Choice of the biaxial strain in the (010) plane for a given volume per atom of ZrHfCo4Si4 (C2/m)

This section finds the biaxial strain in the (010) plane that gives ZrHfCo4Si4 (C2/m) a volume per atom of 13.360 Å³. The tolerance is 0.020 Å³. MACE-MPA-0 calculations in MACE 0.3.16 are used. Calculations can be done at -1, 0, +1 and +2 % only.

First run: 0 %, giving 13.532 Å³. The current result is too high. It is known that stretching a crystal usually gives it more volume. This points to -1 %, which gives 13.365 Å³. This is within the tolerance, so the search ends.